Using VASP with PBEsol, we determine the share of Ge replaced by Sn at which the density of GeS2 (I-42d) comes to 3.48 g/cm³, allowing a tolerance of 0.02 g/cm³. Runs are limited to 0, 25, 50, 75 and 100 %, and no intermediate settings are available.

We begin at 0 %, which gives 3.24 g/cm³. A value that is too low at the outermost setting leaves only one direction for the search. The next run therefore used 25 %, and the value obtained was 3.36 g/cm³. A linear estimate from the last two results places the target near 50 %. We therefore run at 50 %, the closest available setting, and obtain 3.48 g/cm³. This agrees with the target of 3.48 g/cm³ within the tolerance, and the search ends after three runs.